Search over pressure for a wanted lattice parameter a of ScInO3 (C2/m)

For ScInO3 (C2/m), the pressure was sought at which the lattice parameter a equals 11.865 Å, within 0.020 Å. The answer was obtained from PBEsol calculations in SIESTA 5.4.2. Runs can only be carried out at the following settings: 0, 2.5, 5 and 10 GPa.

A value of 12.001 Å was obtained from the first run, at 0 GPa. The run so far gave a value that is too high, and pressure usually shortens the lattice parameters. This points towards 5 GPa, which was run next and gave 11.814 Å.

A straight line through the last two results gives about 3.6 GPa for the target. The nearest available setting is 2.5 GPa, which gave 11.921 Å. No setting was found that meets the tolerance. The target of 11.865 Å lies between the results for the neighbouring settings 2.5 GPa and 5 GPa, but neither is close enough. The closest is 5 GPa, with 11.814 Å. A straight line between the two results reaches the target at about 3.8 GPa.